**Minimum direct gap of ZrHfC2O8 (I-4m2) as a function of pressure**

Aim: to find the pressure at which the minimum direct gap of ZrHfC2O8 (I-4m2) reaches 6.962 eV, within 0.007 eV. Method: HSE06@PBE calculations in GPAW 26.7.0. No relaxation was performed at this stage. The structures had already been relaxed with PBEsol. The available settings are limited to 0, 1.5, 3 and 6 GPa, and each run uses one of these.

At 0 GPa the first result is 6.928 eV.

Since the result at the extreme setting was already too low, the search continues on the one remaining side with 3 GPa, which gives 7.000 eV.

Estimate (straight line through the last two runs): about 1.4 GPa. Next run at 1.5 GPa, nearest available. Result: 6.965 eV.

With this result inside the tolerance, the search is concluded.